Which of the crystals of three elements has the wanted band gap

Problem: find a crystal among 13 crystals of three elements with a band gap of 2.035 eV, within 0.070 eV. Method: calculate the band gap with WC in Elk, candidate by candidate. These calculations use structures that had already been relaxed with r2SCAN. The mean atomic mass of every candidate is already known and is listed below.

```
candidate         structure  mean atomic mass (u)
AlInAs2                P3m1                 72.91
LiBeSb               P6_3mc                 45.90
TiGeO3     cubic perovskite                 33.70
HfV2C3                P-3m1                 52.73
SrTiO3     cubic perovskite                 36.70
TlMo6Se8                R-3                 94.12
Sn2SeS3                R-3m                 68.76
AlB3As4                Amm2                 44.89
GaAlP2                P-4m2                 39.66
Ba4BiSb                I4mm                146.68
In2CdTe4                I-4                121.78
NbMoB4               P6/mmm                 38.68
AgAuSn8                C222                125.45
```

The choice is guided by earlier results for crystals of three elements, in which a higher mean atomic mass mostly comes with a smaller band gap.

The first candidate is SrTiO3, with a band gap of 1.809 eV. This is too low, so the next candidate should have a lower mean atomic mass: TiGeO3, with 33.70 u. It gives 1.992 eV. The search is therefore complete after two runs, and this crystal is the answer.